At what strain along [1-100] under uniaxial stress does the density of WTeS (P-6m2) come to 9.08 g/cm³, within 0.01 g/cm³? To find out, calculations were run with PET-OMat-S+D3(BJ) in UPET. Calculations are available only at the settings 0, +1, +2 and +3 %.

The search begins at 0 %, where the result is 9.19 g/cm³.

At this stage the value was too high. It is known that stretching a crystal usually lowers its density. The search therefore turned to +2 %, and the result was 9.08 g/cm³.

This is close enough to the target of 9.08 g/cm³, and the search stops.